The density of Al2AsP (Cm) is to be brought to 3.072 g/cm³, within 0.100 g/cm³, by choosing the share of Al replaced by In. PET-OMAD-S calculations in UPET are used. Runs can be made at 0, 16.7, 50, 83.3 and 100 % only.

The first run, at 83.3 %, gives 4.929 g/cm³.

The result is too high. A second run at 50 % shows the direction. It gives 4.292 g/cm³.

The value moved toward the target but did not reach it. So 16.7 % is tried next. It gives 3.508 g/cm³.

The last step went the right way but not far enough. The next run is at 0 %, further on. It gives 3.070 g/cm³.

This is within the tolerance, and the search ended.